Target band gap for Si4SnC5 (R3m) through adjustment of the biaxial strain in the (0001) plane

This section describes a search: at which biaxial strain in the (0001) plane does the band gap of Si4SnC5 (R3m) come to 2.04 eV, within 0.02 eV? The calculations were done with GFN1-xTB, using tblite. For this question the available settings are -1.5, 0, +1.5 and +3 %. Intermediate values cannot be run.

Our starting point is 0 %, which gives 1.83 eV. This is too low, and one run does not tell us which way to go, so a second run is made at -1.5 %. It gives 1.68 eV. Following a straight line through the last two runs leads to roughly +2.1 %. The closest available setting, +1.5 %, yields 1.94 eV. The last two points, joined by a straight line, suggest about +2.7 %. We take the nearest available setting, +3 %, which gives 2.03 eV. That is close enough to the target of 2.04 eV, and the search stops after four runs.